Here the goal is a volume per atom of 12.787 Å³, to within 0.700 Å³, and the candidates are 13 crystals that contain indium. Using PBEsol in CP2K, we calculate them one at a time. The mean atomic mass of every candidate is already known:

| candidate | mean atomic mass (u) |
|---|---|
| InCuTe2 (I-42d) | 108 |
| ScInO3 (R-3) | 42 |
| LiMg2Sc3In2 (P-4m2) | 53 |
| GaInSbAs (Cm) | 95 |
| InCuW2O8 (C2/c) | 56 |
| ScInPd2 (Heusler) | 93 |
| La2In8Ir (P4/mmm) | 126 |
| In2AsP (R3m) | 84 |
| Li2InPd (F-43m) | 59 |
| Ga2InAs2P (Imm2) | 73 |
| TaInB4 (Pmmm) | 57 |
| Al3Ga2InP6 (Cm) | 43 |
| ScInN2 (Pmmm) | 47 |

Past results for crystals that contain indium point the way, since a higher mean atomic mass in these crystals has mostly come with a larger volume per atom.

ScInPd2 goes first, and its volume per atom comes out at 17.156 Å³. The result is above the target, so we turn to a crystal with a lower mean atomic mass, namely Ga2InAs2P (73 u), which gives 23.864 Å³. With Ga2InAs2P, the value moved away from the target rather than toward it. The mean atomic mass is a guide, not the whole answer, so we carry on. To bring the value down, a lower mean atomic mass was needed. ScInO3, with a mean atomic mass of 42 u, came next and gave 13.211 Å³. So this is the crystal we set out to find, and it took three runs to get there.